The aim was to find the pressure for which the change in volume per atom of ZnS (zinc blende) equals −11.14 % within 0.40 %. All runs used PBEsol in VASP 6.6.1. Calculations are available only at the following settings: 3, 6, 9 and 12 GPa.

At 3 GPa, the calculation gives −3.43 %. Since the initial calculation was performed at the extreme setting and already exceeded the target, the search could continue in one direction only. The setting 6 GPa was examined next and yielded −6.34 %. A linear estimate from the last two results places the target near 10.9 GPa. At the closest available setting, 12 GPa, we obtain −11.05 %. With the target of −11.14 % reproduced within the tolerance, the search is complete.